Calculations with r2SCAN in GPAW are used to find the biaxial strain in the (001) plane at which the minimum direct gap of Cd2Bi2S4IBr (Cm) matches 2.05 eV, with a tolerance of 0.01 eV. Runs were possible at 0, +1.2, +2.4 and +3.6 % only, and the discussion below is confined to these settings.

At 0 %, the initial calculation yields a value of 2.12 eV.

An extreme setting was chosen for the first run, and the result exceeds the target. Consequently the search is confined to one side of the range. The next run, at +2.4 %, returns 1.99 eV.

Drawing a straight line through the two most recent results, the target would be met at approximately +1.3 %. The calculation is therefore made at +1.2 %, the nearest available setting, and gives 2.05 eV.

The deviation from the target is within the tolerance. The search is accordingly complete after three runs.

For reference, the following table lists every run in the sequence in which it was performed.

```
strain (%)  minimum direct gap (eV)
0                              2.12
2.4                            1.99
1.2                            2.05
```